The task is to find, among 12 crystals that contain nitrogen, a crystal whose band gap is 1.222 eV. A deviation of 0.100 eV is allowed. The calculations use vdW-DF3-opt1 in Quantum ESPRESSO 7.5, one crystal after another.

The mean atomic mass of each candidate is already known. It is listed below.

<table>
<tr><th>candidate</th><th>structure</th><th>mean atomic mass (u)</th></tr>
<tr><td>AgPN2</td><td>I-42d</td><td>42</td></tr>
<tr><td>GaN</td><td>wurtzite</td><td>42</td></tr>
<tr><td>Mg2AsN3</td><td>Cmc2_1</td><td>28</td></tr>
<tr><td>AlGa3Bi3N</td><td>Pmm2</td><td>110</td></tr>
<tr><td>ZrCdN2</td><td>P3m1</td><td>58</td></tr>
<tr><td>Ag2AsPN4</td><td>I-4</td><td>47</td></tr>
<tr><td>GaN</td><td>rock salt</td><td>42</td></tr>
<tr><td>AlN</td><td>rock salt</td><td>20</td></tr>
<tr><td>InAlN2</td><td>Pmc2_1</td><td>42</td></tr>
<tr><td>Mg2SbN3</td><td>Cmc2_1</td><td>35</td></tr>
<tr><td>BaPbNCl</td><td>Pmm2</td><td>98</td></tr>
<tr><td>ZnAlNO</td><td>Pmc2_1</td><td>31</td></tr>
</table>

Earlier results for crystals that contain nitrogen show that those with a higher mean atomic mass mostly have a smaller band gap. We use this to choose the next candidate. We start with AgPN2. The result is 1.955 eV. We are too high. A crystal with a higher mean atomic mass should help. ZrCdN2 has 58 u and gives 1.258 eV. This is the crystal sought. We found it after two runs.